Among 12 crystals of space group P-43m, we are looking for one with a bulk modulus of 198 GPa, within 6 GPa. We compute the bulk modulus for one crystal after another, using PET-OMat-S in UPET.

We start from what earlier calculations tell us about the mean nearest-neighbour distance of each candidate:

| candidate | mean nearest-neighbour distance (Å) |
|---|---|
| Mo3SiC4 | 1.95 |
| Sc4Au4GeSn3 | 2.78 |
| Mn8Co4Si3Ge | 2.44 |
| Ge5C3 | 2.10 |
| Mg3Ag2S4 | 2.54 |
| V3Co4MoSi4 | 2.36 |
| Zn4SeS3 | 2.38 |
| NaAg3Cl4 | 2.63 |
| Si4Ge3Sn | 2.46 |
| Ti4PdPt3Ge4 | 2.58 |
| Li4Ga4Si3Ge | 2.55 |
| Mg3Fe3As4 | 2.45 |

Among crystals of space group P-43m, earlier results show that a larger mean nearest-neighbour distance mostly comes with a lower bulk modulus. This guides which candidate we try next. First up is Ti4PdPt3Ge4, with a bulk modulus of 151 GPa. With the value below the target, Mn8Co4Si3Ge is tried next for its smaller mean nearest-neighbour distance of 2.44 Å. The result is 200 GPa. This is the crystal we were looking for, so the search ends here.